### Searching crystals that contain barium for a given maximum atomic spin moment

Question: which of 12 crystals that contain barium has a maximum atomic spin moment of 1.72 μB, within 0.10 μB? The maximum atomic spin moment is calculated with LDA in SIESTA 5.4.2, one candidate at a time. Before these calculations, each structure was relaxed with PBEsol. The density of states near the Fermi level of each candidate is known from earlier calculations and listed below.

```
candidate         structure  DOS within 0.2 eV of the Fermi level (states/eV per atom)
BaHfCoO4               I4mm                                                       0.38
BaCaRu2O6            P4/mmm                                                       0.81
Ba2VFeO6               Pmm2                                                       0.27
Ba2NbFeO6            P4/mmm                                                       0.26
BaRuO3     cubic perovskite                                                       0.83
BaSrRu2O6             Fm-3m                                                       0.78
Ba2FeWO6              Fm-3m                                                       0.22
BaMn2SnO6            P4/mmm                                                       0.26
Ba2CoWO6              Fm-3m                                                       0.46
Ba2CuWO6              Fm-3m                                                       0.39
BaSc2FeO6               R-3                                                       0.55
Ba2CdNiC6             Fm-3m                                                       1.22
```

In earlier results for crystals that contain barium, densities of states near the Fermi level and maximum atomic spin moments mostly move in opposite directions. A higher density of states near the Fermi level thus suggests a smaller maximum atomic spin moment. The search starts with Ba2CoWO6, which gives 2.53 μB. To lower the result, the next crystal has a higher density of states near the Fermi level: BaSc2FeO6, 0.55 states/eV per atom, giving 1.70 μB. This matches the target of 1.72 μB, so this crystal is the one sought. The search ends after two runs.